In this example we had 12 crystals of space group P4/mmm and wanted to find one with a maximum zone-centre phonon frequency without LO shift of 182.88 cm⁻¹, within 20.00 cm⁻¹. We calculated the maximum zone-centre phonon frequency without LO shift with PET-OMAD-S in UPET 0.3.1, one candidate at a time.

Earlier calculations had given us the volume per atom for each candidate. The table below lists them.

| candidate | volume per atom (Å³) |
|---|---|
| Ba3GeSe4 | 32.4 |
| NbW3 | 16.1 |
| ZrHfCN | 12.0 |
| Sc5GaAs6 | 19.9 |
| TiRu6W | 13.8 |
| Rb2PtCl4 | 31.6 |
| TaMo3 | 15.8 |
| HfAlC2 | 11.3 |
| ZnHgS2 | 18.2 |
| Ti2TaAl5 | 15.7 |
| LuInN2 | 12.7 |
| CaLaSn6 | 26.2 |

We used a trend seen in earlier results for crystals of space group P4/mmm: those with a larger volume per atom mostly had a lower maximum zone-centre phonon frequency without LO shift. This guided which candidate we picked. We started with TiRu6W. Its maximum zone-centre phonon frequency without LO shift was 232.71 cm⁻¹. The last value was too high, so we looked for a larger volume per atom. With 15.8 Å³, TaMo3 fit, and it gave 245.66 cm⁻¹. With TaMo3 the value went the wrong way, even though the rule of thumb said otherwise. The volume per atom was clearly not the only factor. We kept searching. We were above the target. Following the rule of thumb, we tried ZnHgS2, whose volume per atom of 18.2 Å³ is larger. The result was 299.99 cm⁻¹. Here the rule of thumb failed: the result for ZnHgS2 was further from the target than before. Other things besides the volume per atom played a part, so we went on. We were above the target. Following the rule of thumb, we tried CaLaSn6, whose volume per atom of 26.2 Å³ is larger. The result was 168.94 cm⁻¹. Since this matched the target of 182.88 cm⁻¹ closely enough, we had found the crystal we wanted.